This example asks at which strain along [010] under uniaxial stress the Fermi velocity of Fe2NiPt (Pmmm) equals 3.986 ×10⁵ m/s, to within 0.006 ×10⁵ m/s. We answer it by calculations in VASP 6.6.1 with PBEsol. Calculations are available only at the following settings: -1.2, 0, +1.2 and +2.4 %.

The search begins at +1.2 %, where the result is 4.084 ×10⁵ m/s. This is too high, and a single run does not show which way to go. So a second run is made at +2.4 %. It gives 4.101 ×10⁵ m/s. The last step went the wrong way, so the next run is at 0 %, on the other side. It gives 4.047 ×10⁵ m/s. The change was in the right direction but not large enough. So we move further, to −1.2 %, which gives 3.988 ×10⁵ m/s. The result lies within the tolerance, so no further runs are needed.

For reference, the runs described above are collected in the following table, in the order they were carried out.

| strain (%) | mean Fermi velocity (×10⁵ m/s) |
|---|---|
| 1.2 | 4.084 |
| 2.4 | 4.101 |
| 0 | 4.047 |
| −1.2 | 3.988 |